Finding the pressure that gives BeSe (zinc blende) a chosen longitudinal speed of sound

PBEsol calculations in Quantum ESPRESSO are used to find the pressure at which the longitudinal speed of sound of BeSe (zinc blende) equals 6.75 km/s to within 0.04 km/s. Runs are available at 0, 5, 10 and 20 GPa and at no other settings.

A first calculation at 0 GPa returns 5.92 km/s.
With the starting setting at the edge of what is available and its result below the target, the search can only proceed in one direction. It moves to 5 GPa, where the calculation returns 6.19 km/s.
A straight line through the last two runs reaches the target at about 15.4 GPa. The nearest available setting is 20 GPa, which gives 6.77 km/s.
With this result inside the tolerance, we stop after three runs.